The aim here is to find the pressure at which CO2 (Pnma) has a minimum direct gap of 7.17 eV, give or take 0.01 eV. Each run uses TPSS in VASP. Before these calculations, the crystal structures were relaxed with HSE06+D3. Runs can be done only at 0, 1, 2, 3 and 4 GPa, and at no other settings.

We start at 0 GPa, which gives 7.15 eV.

Run one used an extreme setting, and its value was too low. That leaves settings on one side only, and 2 GPa comes next, giving 7.24 eV.

One result is on each side of the target, at 0 GPa and 2 GPa. The run at 1 GPa in between comes out at 7.21 eV.

The target of 7.17 eV lies between what 0 GPa and 1 GPa give, and those two are neighbours, so no setting remains to try. Neither result is within tolerance. The best available is 0 GPa with 7.15 eV, and linear interpolation suggests about 0.3 GPa.